Maximum zone-centre phonon frequency without LO shift among crystals of space group R-3m

The search looked for a maximum zone-centre phonon frequency without LO shift of 761 cm⁻¹, within 30 cm⁻¹, among 9 crystals of space group R-3m. Each candidate was calculated in turn in UPET at the PET-MAD-S 1.6 level.

The following table lists the volume per atom of every candidate, as obtained in earlier calculations.

```
candidate  volume per atom (Å³)
Hf3MoC4                  11.815
W2Mo5                    15.875
LiAgH2                    9.456
NaBrF2                   18.253
K4AsF                    29.660
ZrHf4N5                  11.739
GaAlN2                    8.781
Ca4GaSb                  33.737
NaInH4                   11.197
```

The search was guided by a trend seen earlier for crystals of space group R-3m: where the volume per atom was larger, the maximum zone-centre phonon frequency without LO shift was mostly lower. For the first candidate, K4AsF, the result was 349 cm⁻¹. The result was too low, so a crystal with a smaller volume per atom was taken next: NaBrF2, whose volume per atom is 18.253 Å³. It gave 497 cm⁻¹. A candidate with a smaller volume per atom was needed because the result was too low. Hf3MoC4, with 11.815 Å³, gave 681 cm⁻¹. A linear estimate from the last two results placed the target near a volume per atom of 9.016 Å³. The closest candidate left was GaAlN2, with 8.781 Å³, which gave 771 cm⁻¹. With this result the crystal sought was found, and no further candidates were calculated.